Setting the thickness of a film with (11-20) faces to reach a target band gap in ZnHgTeSe (P3m1)

We sought the thickness of a film with (11-20) faces at which the band gap of ZnHgTeSe (P3m1) reaches 1.1 eV, within 0.1 eV. The band gap was calculated with PBEsol in VASP. Only 6.5, 8.6, 10.8 and 12.9 Å are available as settings for the runs.

The first run, at 10.8 Å, gives 0.8 eV. This is too low. To find the direction, we made a second run at 8.6 Å, which gives 1.1 eV. This is within the tolerance, and the search ends.